At which strain along [010] under uniaxial stress does the volume per atom of NiCu5Sn2 (Pmm2) reach 14.271 Å³, within 0.008 Å³? Calculations with PBE in the unnamed code answer this. Calculations can be done at -1.6, -0.8, 0, +0.8 and +1.6 % and at no other setting.

The first run, at −1.6 %, gives 14.184 Å³. It is known that stretching a crystal usually gives it more volume. With the current value too low, the search continues at −0.8 %, which yields 14.226 Å³. A straight line through the two latest results crosses the target near +0.06 %. The closest available setting is 0 %, and it yields 14.268 Å³. This agrees with 14.271 Å³ to within the tolerance, and the search is complete.